Screening crystals that contain hafnium by formation energy

Task: among 15 crystals that contain hafnium, find one with a formation energy of -2.8492 eV/atom, within 0.1000 eV/atom. I compute one candidate at a time, using WC in SIESTA 5.4.2.

The mean atomic mass of each candidate is already known:

| candidate | mean atomic mass (u) |
|---|---|
| Hf4Sn2CN (P-3m1) | 122.17 |
| ZrHfCd2O6 (P4/mmm) | 59.05 |
| ZrHfPb2O6 (P4/mmm) | 78.01 |
| Zr2HfGeS8 (C222) | 57.50 |
| HfPt2 (I4/mmm) | 189.55 |
| HfIn3N4 (Pm-3m) | 72.37 |
| Hf6CN5 (P-3m1) | 96.08 |
| CsRbHfF6 (P3m1) | 56.76 |
| Sr2HfNbO6 (I4/m) | 54.26 |
| ZrHfTi2Si4 (Pmmm) | 59.72 |
| Sr2HfRuO6 (I4/m) | 55.08 |
| ZrHfMo4N6 (P3m1) | 61.46 |
| ZrHf2C3 (I4/mmm) | 80.71 |
| Sr2ZrHfO6 (Amm2) | 54.09 |
| ZrHfSi2 (P2_1/m) | 81.47 |

For crystals that contain hafnium, I know from earlier results that the formation energy is mostly higher when the mean atomic mass is higher. I pick candidates accordingly. I begin with ZrHf2C3 and get a formation energy of -1.0372 eV/atom. Too high. Moving to a lower mean atomic mass, the next choice is Sr2ZrHfO6 (54.09 u), which yields -3.5268 eV/atom. The last two results, joined by a straight line, point to a mean atomic mass of about 61.34 u. I pick ZrHfMo4N6, at 61.46 u, and get -1.0785 eV/atom. The result is above the target, so the next pick has a lower mean atomic mass. That is Sr2HfRuO6, with 55.08 u, and it gives -2.8853 eV/atom. This is the crystal I was looking for.